Finding the pressure that gives Li2Te (antifluorite) the wanted phonon-limited hole mobility at 300 K

The question here is what pressure brings the phonon-limited hole mobility at 300 K of Li2Te (antifluorite) to 62.1 cm²/(V s), to within 3.0 cm²/(V s). Calculations with PBEsol in Quantum ESPRESSO 7.5 answer it. For the mobility, the bands were fitted to HSE06 in VASP, and the electron–phonon couplings come from a GGA in Quantum ESPRESSO. The runs are limited to the following settings: 0, 1.5, 3 and 4.5 GPa.

At 0 GPa the result is 49.3 cm²/(V s). First run: an extreme setting, and the value is too low. There is nothing further out in that direction, so the search moves the other way. 3 GPa gives 80.9 cm²/(V s). A linear estimate gives about 1.2 GPa. The closest available setting is 1.5 GPa, with 63.5 cm²/(V s). This one is inside the tolerance, and the search ends with three runs.